# Finding the biaxial strain in the (0001) plane that gives Ba3CaNb2O9 (P6_3/mmc) a target strain normal to the plane

The question here is at which biaxial strain in the (0001) plane the strain normal to the plane of Ba3CaNb2O9 (P6_3/mmc) reaches 1.8 %, within 0.2 %. We answer it with r2SCAN calculations in VASP. Only the following settings are available for runs: -2, -1, +1 and +2 %.

To begin, we calculate at +1 %. The result is -0.8 %. So far the value is too low, and a crystal that is stretched in a plane usually gets thinner across it. That points to -2 % as the next setting, and it gives 1.7 %. That is close enough to 1.8 %, and the search ends after two runs.